Using PBE in GPAW 26.7.0, we search for the strain along [010] under uniaxial stress that gives HfSiGe2N4O2 (P1) a band gap of 2.822 eV, within a tolerance of 0.010 eV. Keep in mind that the runs are limited to -1, 0, +1 and +2 %.

At +2 %, the first result is 2.748 eV.
We started at the edge of the range and landed too low. From here the search can only go one way, so we try 0 %. This gives 2.883 eV.
The last two runs, joined by a straight line, point to roughly +0.9 %. We take +1 %, the nearest option, which gives 2.816 eV.
This is within the tolerance, and no further runs are needed.